### Looking for a target effective hole mass among crystals of space group P2/m

This search goes through 10 crystals of space group P2/m to find one with an effective hole mass of 1.8 mₑ, within 0.1 mₑ. The effective hole mass is calculated for one candidate at a time, using PBE in VASP. We start from the minimum direct gap of the candidates, which earlier calculations have already provided.

\begin{tabular}{lr}
\hline
candidate & minimum direct gap (eV) \\
\hline
ZrSi3O8 & 1.3 \\
SiGeSn2O8 & 1.2 \\
Zn4SiSnO8 & 1.5 \\
Mg4HfSnO8 & 3.3 \\
AlGaSnO5 & 2.1 \\
VZn4AlO8 & 0.6 \\
Mg5ZnO6 & 3.6 \\
Li3AgB4C4 & 0.8 \\
Zr3GeO8 & 2.3 \\
AlInCu2O4 & 1.0 \\
\hline
\end{tabular}

Among crystals of space group P2/m, a larger minimum direct gap has mostly gone together with a larger effective hole mass in earlier results, which helps guide the choice here. Starting with VZn4AlO8, we get 0.7 mₑ. That is too low, so we pick a crystal with a larger minimum direct gap next: AlGaSnO5, whose minimum direct gap is 2.1 eV. It gives 3.8 mₑ. A straight line through the last two results puts the target at a minimum direct gap of about 1.1 eV. Of the candidates left, SiGeSn2O8 comes nearest (1.2 eV), and it gives 1.5 mₑ. A linear estimate from the last two results points to a minimum direct gap of roughly 1.3 eV. The closest remaining candidate is ZrSi3O8, at 1.3 eV, which gives 1.8 mₑ. The result falls inside the tolerance, so this crystal is the one we were after.